### Matching a target elastic constant C13 within crystals of space group P3m1

The aim is to find, among 9 crystals of space group P3m1, a crystal with an elastic constant C13 of 205.4 GPa, to within 7.0 GPa. Each candidate is calculated in turn with MACE-MPA-0 in MACE 0.3.16. The table below lists the volume per atom of every candidate, taken from earlier calculations.

| candidate | volume per atom (Å³) |
|---|---|
| CdCu2O3 | 13.2 |
| Nb6WC2N5 | 11.0 |
| ZrHfNb2N4 | 11.3 |
| CoPb2TeSe2 | 25.2 |
| Pt7SiGe | 15.8 |
| TiMnBiAs | 20.1 |
| In6SbAs5 | 30.8 |
| HfTa3P2C2 | 13.8 |
| Co2NiRu | 11.8 |

For crystals of space group P3m1, earlier results show volume per atom and elastic constant C13 mostly moving in opposite directions: a larger volume per atom usually means a lower elastic constant C13. I pick candidates accordingly. The first candidate is CoPb2TeSe2, and its elastic constant C13 comes out as 41.6 GPa. Too low. I pick Nb6WC2N5, with a smaller volume per atom of 11.0 Å³, and get 207.7 GPa. Nb6WC2N5 gives 207.7 GPa, close enough to 205.4 GPa. That took two runs in all.